Question: at which pressure does the birefringence of Li8PtO6 (R-3) reach 0.0309, within 0.0020? Calculations with PBEsol in VASP answer it. Runs are possible only at 0, 2.5, 5 and 10 GPa.

At 5 GPa, the first run gives 0.0363. The result is too high. To find the direction, a second run is made at 0 GPa, which gives 0.0471. Wrong direction. Next is 10 GPa, on the other side, which gives 0.0276. The target of 0.0309 falls between the results for 5 GPa and 10 GPa, and neither is close enough. The best available is 10 GPa, with 0.0276. Interpolating linearly between the two gives about 8.1 GPa.